Al3GaSb3As (R3m): adjusting thickness of a film with (11-20) faces to reach a set ionisation energy

Goal: an ionisation energy of 5.162 eV (within 0.010 eV) for Al3GaSb3As (R3m), reached by changing the thickness of a film with (11-20) faces. Calculations were done with r2SCAN+rVV10 in VASP 6.6.1. Structure relaxation had been done in advance, with PBE. The possible settings were 4.3, 6.5, 8.6 and 10.8 Å, and runs were restricted to these.

The first run, at 8.6 Å, gave 5.134 eV.

The value was below the target. Since the direction was not yet known, we tried 10.8 Å next and got 5.086 eV.

The value moved away from the target, and the next run was placed on the other side, at 6.5 Å. It gave 5.166 eV.

This was within the tolerance, so the search ended after three runs.

Below, the runs described so far are listed in the order they were carried out.

| thickness (Å) | ionisation energy (eV) |
|---|---|
| 8.6 | 5.134 |
| 10.8 | 5.086 |
| 6.5 | 5.166 |